We search 11 crystals of four elements for a volume per atom of 11.41 Å³, within 0.40 Å³, calculating one candidate at a time with SevenNet-l3i5 in SevenNet.

The following table lists the mean atomic mass of each candidate, which is already available.

```
candidate    structure  mean atomic mass (u)
AlIn2P2N          Imm2                  55.4
LaScAl2O6          R32                  33.4
Zr3TiSe2O6          Pm                  48.0
Ba2CaZr3O9        Amm2                  48.8
YScAlN3           P3m1                  33.8
NiPd2SiGe2       P-4m2                  74.1
BaSrNi2O4         Amm2                  50.8
Ba2HfTiO6         Amm2                  59.7
LaTaTe2O2         R-3m                 101.2
Sn2Pb4P2O13       Imm2                  63.6
LaCeTa2S2         P4mm                 117.5
```

For crystals of four elements, earlier results indicate that the volume per atom is mostly larger where the mean atomic mass is higher. The choice of candidates follows this.

We start with BaSrNi2O4, which gives 15.13 Å³. This is too high, so a crystal with a lower mean atomic mass is next: LaScAl2O6, with a mean atomic mass of 33.4 u. It gives 10.50 Å³. A straight line through the last two results puts the target at a mean atomic mass of about 36.8 u. Of the remaining candidates, YScAlN3 comes nearest (33.8 u) and gives 11.57 Å³. This crystal satisfies the tolerance and is the one looked for, and the search concludes after three runs.